At which biaxial strain in the (100) plane does the in-plane stress of InAgCl4 (C2/m) reach 0.89 GPa, within 0.09 GPa? I answer this with PBE+D3(BJ) calculations in VASP. Available settings: -1.5, -0.75, +0.75 and +1.5 %. Calculations at other settings are not possible.

Run one, at +0.75 %: 0.43 GPa. So far the result is too low. Because more stretching needs more tensile stress, the next run used +1.5 %. It gives 0.84 GPa. That is within the tolerance, so the search ends here.